# Searching films with (010) faces for a given electron affinity

Among 13 films with (010) faces, we look for one with an electron affinity of 3.65 eV ± 0.07 eV. Candidates are calculated one by one with r2SCAN in VASP 6.6.1. The band gap of each candidate is known from earlier calculations and listed below.

```
candidate         crystal structure              film  band gap (eV)
AlGa2As2P(010)                 Imm2            17.8 Å          1.211
Sc3AlInN5(010)                 Imm2             6.7 Å          1.332
SiGe3(010)                     Imm2  13.1 Å, H-capped          0.710
SnSiO4(010)                    Cmmm             6.4 Å          2.307
Ca2PbO4(010)                   Pbam             4.9 Å          2.249
YGaIn2N4(010)                    Cm             5.4 Å          0.793
ZnAsS(010)                     Pnma             7.4 Å          0.479
Al2AsN(010)                      Cm             7.1 Å          0.898
GaAlN2(010)                      Cm             7.9 Å          2.642
SrSO3(010)                   P2_1/m            10.5 Å          4.536
AlIn2AsP2(010)                   Cm            10.3 Å          1.382
HgP4(010)                    P2_1/c            15.6 Å          0.702
BeCd4Te3Se2(010)                 Cm             4.3 Å          2.539
```

In earlier results for films with (010) faces, band gaps and electron affinities mostly move in opposite directions. A larger band gap thus suggests a smaller electron affinity.

The first candidate is YGaIn2N4(010). Its electron affinity comes out as 3.76 eV. The result is above the target. A larger band gap is needed, so Al2AsN(010) (0.898 eV) comes next and gives 3.69 eV. With this result the target 3.65 eV is met, and this crystal is the answer.